**Tuning the density of Zr3Ta3Ga4 (Amm2) through the biaxial strain in the (001) plane**

To find the biaxial strain in the (001) plane at which Zr3Ta3Ga4 (Amm2) attains a density of 9.847 g/cm³, within 0.020 g/cm³, we performed a series of PET-OMat-S calculations with UPET 0.3.1. Since runs are possible only at -1.6, -0.8, 0, +0.8 and +1.6 %, the answer is restricted to these values.

The first calculation, at 0 %, gives 9.952 g/cm³.

It is known that stretching a crystal usually lowers its density. As the current result was too high, this pointed to +1.6 % as the next setting, and the run there gave 9.744 g/cm³.

Drawing a straight line through the last two points suggests that the target is reached at roughly +0.81 %. At the nearest available setting, +0.8 %, the calculation yields 9.845 g/cm³.

This value lies within the tolerance, so the search was complete after three runs.

The table below lists all of the runs described above in the order in which they were performed.

| strain (%) | density (g/cm³) |
|---|---|
| 0 | 9.952 |
| 1.6 | 9.744 |
| 0.8 | 9.845 |